## The pressure at which Al2PN (P3m1) reaches the wanted density

In this part we want to find the pressure at which the density of Al2PN (P3m1) reaches 3.00 g/cm³, within 0.02 g/cm³. To answer this we ran calculations with PBE in Quantum ESPRESSO 7.5. Our choice was restricted to the settings we could actually run, which were 0, 5, 10, 15 and 20 GPa.

We started at 10 GPa and got 2.90 g/cm³. So far the value is too low. We know that pressure raises the density, so the next step was 20 GPa, which gave 3.08 g/cm³. A straight line through the last two runs reaches the target at about 15.6 GPa. The nearest setting we can use is 15 GPa, and it gives 3.00 g/cm³. We stopped here, since this result is within the tolerance. In total the search took three runs.